# Search over share of Bi replaced by Sb for a target formation energy in PtBi2 (Pa-3)

At which share of Bi replaced by Sb does the formation energy of PtBi2 (Pa-3) reach -0.4700 eV/atom, within 0.0100 eV/atom? Calculations with PBE in the unnamed code answer this. Sampling is restricted to 0, 12.5, 62.5, 87.5 and 100 %, with nothing in between.

First run: 87.5 %, giving -0.4280 eV/atom. That is too high, and one run does not show which way to go, so a second run follows at 62.5 %. It gives -0.3672 eV/atom.

Wrong direction. Turning to the other side, a run at 100 % gives -0.4635 eV/atom. The target of -0.4700 eV/atom is met within the tolerance, and the search is complete after three runs.